Target: a mean nearest-neighbour distance of 1.967 Å ± 0.040 Å, sought among 15 crystals of three elements. Each candidate is a separate PET-MAD-S 1.6 calculation in UPET 0.3.1.

Each candidate's mean atomic mass, known in advance, is as follows.

```
candidate         mean atomic mass (u)
ZrPtGe (P4/nmm)                    120
BaIF (P4/nmm)                       94
BaSrH4 (P4/mmm)                     38
InBP2 (P3m1)                        47
ZrHf3O8 (Pmm2)                      63
NaGaF4 (Cmcm)                       28
ZrHf2C3 (I4/mmm)                    81
ZrHgH6 (R-3m)                       37
NbGaC2 (P-3m1)                      47
CsLuS2 (R-3m)                       93
Na3AsSe3 (P2_13)                    54
Mg2TeS (P3m1)                       52
GeSnTe2 (Cm)                       112
W3Si4Ge2 (Fmm2)                     90
Zn2SeS (P6_3mc)                     60
```

The choice was guided by earlier results for crystals of three elements: where the mean atomic mass is higher, the mean nearest-neighbour distance is mostly larger as well.

1. Starting with Na3AsSe3, the calculated mean nearest-neighbour distance is 2.667 Å.
2. To bring the value down, a candidate with a lower mean atomic mass is needed. NaGaF4, whose mean atomic mass is 28 u, gives 1.954 Å.

That matches 1.967 Å closely enough, so the search stops after two runs.